**HfSi4GeN8 (Pm): finding the biaxial strain in the (001) plane that gives a target volume per atom**

The aim was a volume per atom of 11.90 Å³ for HfSi4GeN8 (Pm), within 0.04 Å³, by varying the biaxial strain in the (001) plane. Calculations used PBEsol in the unnamed code. Only -2.4, -1.2, 0, +1.2 and +2.4 % are available as settings for the runs.

The run at 0 % gives 11.70 Å³.

It is known that stretching a crystal usually gives it more volume. The result so far was too low, so the next setting was +1.2 %. This gave 11.88 Å³. The search stops here, since the result matches 11.90 Å³ within the tolerance.